Among 9 crystals of space group P6/mmm, one with a density of 7.22 g/cm³, within 0.30 g/cm³, is to be found. Candidates are calculated one at a time with LDA in VASP.

For guidance, the already known mean atomic mass of every candidate is tabulated below.

\begin{tabular}{lr}
\hline
candidate & mean atomic mass (u) \\
\hline
B2AsN & 27.6 \\
MgB2 & 15.3 \\
NbB2 & 38.2 \\
ZrH2 & 31.1 \\
Cd & 112.4 \\
W & 183.8 \\
Ge & 72.6 \\
Be & 9.0 \\
MgH2 & 8.8 \\
\hline
\end{tabular}

Previous results for crystals of space group P6/mmm indicate that a higher mean atomic mass mostly comes with a higher density. Candidates were chosen with this in mind. ZrH2 is calculated first. Its density comes out as 6.24 g/cm³. To bring the result up, NbB2 is calculated next, with a higher mean atomic mass of 38.2 u. It gives 7.09 g/cm³. NbB2 meets the target of 7.22 g/cm³ with 7.09 g/cm³, after two runs.